At which pressure does the band gap of MgZn2O3 (P6_3mc) reach 1.952 eV, within 0.008 eV? You answer this with r2SCAN calculations in VASP. You can run the calculation only at 0, 3, 6 and 12 GPa.

At 0 GPa, the first calculation yields 1.870 eV. Since the first run sits at an end of the available range and falls short of the target, the search continues on the one side that is left. The next run uses 3 GPa and gives 1.915 eV.

A linear estimate from the last two runs points to about 5.5 GPa. You take the closest setting, 6 GPa, and get 1.956 eV. That meets the target within the tolerance. The search ends here, after three runs.

The table below lists every run described above, in the order in which they were made.

```
pressure (GPa),band gap (eV)
0,1.870
3,1.915
6,1.956
```